Calculations with HSE06 in VASP determine which share of Zn replaced by Mg brings the lattice parameter b of ZnAlSbTe (R3m) to 4.385 Å, within 0.004 Å. The available settings are restricted to 0, 33.3, 66.7 and 100 %.

The first run, at 66.7 %, gives 4.410 Å. Above target. To find the direction, the next run is made at 100 %, which gives 4.428 Å. Fitting a straight line to the last two results puts the target near 20 %. The run is made at 33.3 %, the nearest available setting, and gives 4.384 Å. With this result inside the tolerance of the target, the search is complete.